The goal is a formation energy of −2.459 eV/atom, within 0.070 eV/atom, among 11 crystals that contain zinc. The candidates are calculated one by one with MACE-MPA-0 in MACE 0.3.16.

Below is the mean nearest-neighbour distance of every candidate as obtained in earlier calculations.

```
candidate,mean nearest-neighbour distance (Å)
ZnCd2O3 (P-3m1),2.29
ScZnAuO4 (R3m),2.07
Zn12WMo (R-3m),2.72
MgZn2 (P6_3/mmc),2.72
MgZn2Cd2O5 (R3m),2.03
Zn3In (Pmm2),2.75
TiZnAg2O4 (P-3m1),2.05
Mg3ZnO4 (P3m1),1.99
Zn3CdSn2O8 (Imm2),2.08
MgZnCd2Se4 (Pm),2.58
ZnCuSn4O10 (Amm2),2.03
```

Among crystals that contain zinc, a larger mean nearest-neighbour distance has mostly gone together with a higher formation energy in earlier results. We use this to choose the next candidate.

1. A first calculation for ScZnAuO4 gives a formation energy of −1.655 eV/atom.
2. Because the result is too high, we choose Mg3ZnO4 next, whose mean nearest-neighbour distance of 1.99 Å is smaller. Its value is −2.457 eV/atom.

That matches the target of −2.459 eV/atom closely enough, and this crystal is the one the search was after.